# Worked solution: matching the minimum optical phonon frequency of Cs2BrCl (P4/mmm) by choice of biaxial strain in the (001) plane

Here I determine the biaxial strain in the (001) plane at which Cs2BrCl (P4/mmm) reaches a minimum optical phonon frequency of 27 cm⁻¹, within 1 cm⁻¹, by calculation with PET-OMAD-S in UPET 0.3.1. For the calculations, I am limited to 0, +1.2, +2.4 and +3.6 %.

A first run at 0 % yields 38 cm⁻¹. Starting from the extreme setting gave a value that is too high, so I move inward to +2.4 %. The result is 30 cm⁻¹. The straight line through the last two runs crosses the target at about +3.3 %. I therefore calculate at +3.6 %, the nearest setting, which yields 27 cm⁻¹. That is close enough to the target of 27 cm⁻¹, and I stop.